Picking from crystals of space group P-3m1 the crystal closest to a target mean nearest-neighbour distance

Question: which of 13 crystals of space group P-3m1 has a mean nearest-neighbour distance of 2.2120 Å, within 0.0400 Å? We calculate the mean nearest-neighbour distance with SevenNet-l3i5 in SevenNet, one candidate at a time.

Known beforehand, the mean atomic mass of the candidates:

```json
[
  {"candidate": "Cu5Pt", "mean atomic mass (u)": 85.5},
  {"candidate": "RbAgCl2", "mean atomic mass (u)": 66.1},
  {"candidate": "Sr3MgNb2O9", "mean atomic mass (u)": 41.1},
  {"candidate": "HfCrSb2", "mean atomic mass (u)": 118.5},
  {"candidate": "RbAgBr2", "mean atomic mass (u)": 88.3},
  {"candidate": "CaMg2Bi2", "mean atomic mass (u)": 101.3},
  {"candidate": "Sc2GaInS6", "mean atomic mass (u)": 46.7},
  {"candidate": "TiMoN2", "mean atomic mass (u)": 43.0},
  {"candidate": "La3Al2GaO9", "mean atomic mass (u)": 45.6},
  {"candidate": "Al3Ni2Ru", "mean atomic mass (u)": 49.9},
  {"candidate": "CsCu3O2", "mean atomic mass (u)": 59.3},
  {"candidate": "RbAgI2", "mean atomic mass (u)": 111.8},
  {"candidate": "Ba3Nb2SnO9", "mean atomic mass (u)": 57.4}
]
```

The choice is guided by earlier results for crystals of space group P-3m1, in which a higher mean atomic mass mostly meant a larger mean nearest-neighbour distance. The first run, for RbAgI2, gives 3.3105 Å. The result is above the target, so we move to a lower mean atomic mass. Sr3MgNb2O9 has 41.1 u and gives 2.1614 Å. A straight line through the last two results puts the target at a mean atomic mass of about 44.2 u. Of the candidates left, TiMoN2 comes nearest, at 43.0 u, and gives 2.1542 Å. The rule of thumb fails for TiMoN2: its result moves away from the target. The mean atomic mass is not the whole story, and we keep going. Since that is too low, we pick a crystal with a higher mean atomic mass, namely La3Al2GaO9 at 45.6 u. It gives 2.0656 Å. La3Al2GaO9 went the wrong way, against the rule of thumb. The mean atomic mass does not decide everything. We continue. Since that is too low, we pick a crystal with a higher mean atomic mass, namely Ba3Nb2SnO9 at 57.4 u. It gives 2.2111 Å. That matches the target of 2.2120 Å, so this crystal is the one, found after five runs.